The biaxial strain in the (001) plane at which HfNbGe4 (F222) reaches a target strain normal to the plane

The aim is to find the biaxial strain in the (001) plane at which the strain normal to the plane of HfNbGe4 (F222) reaches 1.67 %, to within 0.10 %. This is determined from calculations with PBE in GPAW. The settings open to calculation are limited to -3, -1.5, +1.5 and +3 %.

The first run, at -1.5 %, gives 0.82 %.
At this stage the result is too low. It is known that a crystal that is stretched in a plane usually gets thinner across it, so the search moved to -3 %, which gave 1.60 %.
That is close enough to the target of 1.67 %, and the search stops after two runs.